The aim is to find the biaxial strain in the (0001) plane at which the density of states near the Fermi level of SiPbSe3 (R3m) reaches 0.280 states/eV per atom, within 0.004 states/eV per atom. This is determined with rev-vdW-DF2 calculations in VASP. Runs are available at -1.6, -0.8, 0, +0.8 and +1.6 % and at no intermediate or further settings.

A first run at 0 % results in 0.238 states/eV per atom. The result is too low. A second run at +0.8 % is needed to see the direction of the change and gives 0.279 states/eV per atom. This is sufficiently close to the target of 0.280 states/eV per atom, so the search ends after two runs.